# Locating the biaxial strain in the (0001) plane at which GaInSeS (R3m) reaches a target band gap

Calculations with PBEsol+D3(BJ) in GPAW determine the biaxial strain in the (0001) plane at which GaInSeS (R3m) has a band gap of 0.662 eV, to within 0.030 eV. Structures: relaxed with PBE+D3(BJ) prior to these calculations. Runs are available only at -1.6, -0.8, 0, +0.8 and +1.6 %.

Run 1 at −1.6 % yields 1.012 eV.

Run one sat at the edge of the available settings and came out too high. With one side left to search, −0.8 % is next. Result: 0.844 eV.

From a straight line through the two latest results, the target is expected near +0.07 %. At 0 %, the nearest setting available, the result is 0.679 eV.

The target was 0.662 eV. This result is within tolerance, and the search stops here.